### A target Debye temperature among crystals of space group Pm-3m

The question is which of 9 crystals of space group Pm-3m has a Debye temperature of 437.8 K, within 10.0 K. We calculate the Debye temperature one candidate at a time, with PET-OMat-S in UPET. The following table lists the mean nearest-neighbour distance for each candidate, taken from earlier calculations.

```json
[
  {"candidate": "Sc4AsP3", "mean nearest-neighbour distance (Å)": 2.6819},
  {"candidate": "Y4P3N", "mean nearest-neighbour distance (Å)": 2.7590},
  {"candidate": "Y3TlC", "mean nearest-neighbour distance (Å)": 2.6636},
  {"candidate": "Sc3MnS4", "mean nearest-neighbour distance (Å)": 2.6018},
  {"candidate": "ZrHf3N4", "mean nearest-neighbour distance (Å)": 2.2745},
  {"candidate": "MgMn3C", "mean nearest-neighbour distance (Å)": 2.1065},
  {"candidate": "Sb", "mean nearest-neighbour distance (Å)": 3.0945},
  {"candidate": "TaNb3B4", "mean nearest-neighbour distance (Å)": 2.3088},
  {"candidate": "La4Bi3Sb", "mean nearest-neighbour distance (Å)": 3.3173}
]
```

We are guided by earlier results for crystals of space group Pm-3m, in which those with a larger mean nearest-neighbour distance mostly show a lower Debye temperature.

First we calculate MgMn3C and obtain 503.4 K.

That is too high, so we turn to a crystal with a larger mean nearest-neighbour distance: TaNb3B4, whose mean nearest-neighbour distance is 2.3088 Å. It gives 564.3 K.

The result for TaNb3B4 went against the rule of thumb, away from the target. This shows the mean nearest-neighbour distance is not the whole story, and the search continues. We are above the target, so we move to a larger mean nearest-neighbour distance and take Sc4AsP3 (2.6819 Å). The result is 482.3 K.

From a linear estimate based on the last two results, the target lies at a mean nearest-neighbour distance of about 2.8844 Å. The nearest remaining candidate, Y4P3N with 2.7590 Å, gives 435.7 K.

This crystal satisfies the requirement, and we can stop after four runs.